A search over the share of Cd replaced by Hg for the extinction coefficient at 193 nm of CdS (rock salt)

The target is an extinction coefficient at 193 nm of 1.873 for CdS (rock salt), with a tolerance of 0.030, and the setting to be varied is the share of Cd replaced by Hg. The calculations are done with r2SCAN+rVV10 in VASP. The calculations are possible at the settings 0, 25, 50, 75 and 100 % and at no others.

The search begins at 0 %, where the result is 1.927. The search began at one of the two extreme settings, and the value obtained there was too high. This leaves only the settings on a single side as options, and 50 % was run next. It gave 1.722.

Since the results at 0 % and 50 % bracket the target, a setting between them, 25 %, is tried next and gives 1.859. With this result the target of 1.873 is met within the tolerance, and the search ends. A closer estimate follows from interpolating between the runs, which gives about 19.9 % for exactly 1.873.

The following table gathers the runs described above and gives them in the order in which they were done.

| share replaced (%) | extinction coefficient at 193 nm |
|---|---|
| 0 | 1.927 |
| 50 | 1.722 |
| 25 | 1.859 |